# Target Fermi velocity: a search among crystals of space group Fm-3m

Which of these 8 crystals of space group Fm-3m has a Fermi velocity of 7.717 ×10⁵ m/s, to within 0.040 ×10⁵ m/s? We find out by calculating candidates one after another with PBE+D3 in CP2K. From earlier calculations, the candidates have the following values of mean nearest-neighbour distance:

```
candidate  mean nearest-neighbour distance (Å)
Li3Ga                                   2.7149
Li3Zn                                   2.7431
Li3Ag                                   2.7170
Li3Mg                                   2.9534
Li3Pb                                   2.8786
Li3Au                                   2.6382
Li3Cd                                   2.8293
Li3In                                   2.8476
```

The choice is guided by earlier results for crystals of space group Fm-3m, where a larger mean nearest-neighbour distance usually came with a higher Fermi velocity. We start with Li3Pb. Its Fermi velocity is 8.986 ×10⁵ m/s. The result is above target, so a smaller mean nearest-neighbour distance is called for. Li3Au has 2.6382 Å and comes out at 7.693 ×10⁵ m/s. This one is within tolerance: Li3Au comes out at 7.693 ×10⁵ m/s against a target of 7.717 ×10⁵ m/s, found in two runs.